A hunt through crystals that contain calcium for a target band gap

Here the goal is a band gap of 1.04 eV, to within 0.10 eV, and the candidates are 14 crystals that contain calcium. Using PBEsol in the unnamed plane-wave code, we calculate them one at a time. From previous calculations, the candidates have these values of formation energy:

| candidate | structure | formation energy (eV/atom) |
|---|---|---|
| Ca3GeN | Pm-3m | -0.8017 |
| Cs4Ca4SbAs2P | I4mm | -0.8547 |
| SrCaAu4O8 | I-4 | -1.1691 |
| CaTi2SnO6 | P4mm | -2.7668 |
| Ca3SiS | P3m1 | -0.8247 |
| Ca2CdO3 | P-3m1 | -2.3997 |
| Ba2CaTi3O9 | P-3m1 | -3.2002 |
| Ca2ScBiO6 | R-3 | -2.5008 |
| CaMgZnO3 | P3m1 | -2.2284 |
| Sr3Ca | P6_3/mmc | 0.0123 |
| CaO2 | I4/mmm | -1.9680 |
| CaIn2Te4 | I-4 | -0.5730 |
| CaPbO3 | R-3 | -1.8442 |
| Ca2HfTiO6 | P4/mmm | -3.1929 |

The choice is guided by a pattern seen earlier in crystals that contain calcium. Those whose formation energy is higher mostly have a smaller band gap.

First up is Ba2CaTi3O9, and its band gap is 1.82 eV. The result is above the target, so we turn to a crystal with a higher formation energy, namely CaMgZnO3 (-2.2284 eV/atom), which gives 1.87 eV. CaMgZnO3 breaks the rule of thumb. Its result lies further from the target, which shows that the formation energy alone does not decide the outcome. To bring the value down, we choose a higher formation energy. SrCaAu4O8 has -1.1691 eV/atom and gives 1.67 eV. That is too high, so the next pick has a higher formation energy: CaIn2Te4, at -0.5730 eV/atom. It gives 1.10 eV. That settles it: this crystal is the one we were after.